The task is to find the thickness of a film with (11-20) faces at which NbMoN2 (P-6m2) has a density of states near the Fermi level of 0.640 states/eV per atom, within 0.020 states/eV per atom. The calculations use PBEsol in the unnamed code. Results can be obtained at 4.3, 5.8, 7.2 and 8.7 Å only.

The search begins at 8.7 Å, which gives 0.413 states/eV per atom. The first run used an end setting. Its result is too low. So the remaining candidates all lie on one side. The run at 7.2 Å comes next. It yields 0.498 states/eV per atom. The step helped but did not reach the target. A further step to 5.8 Å gives 0.639 states/eV per atom. This is within the tolerance of the target. The search ends with three runs in total.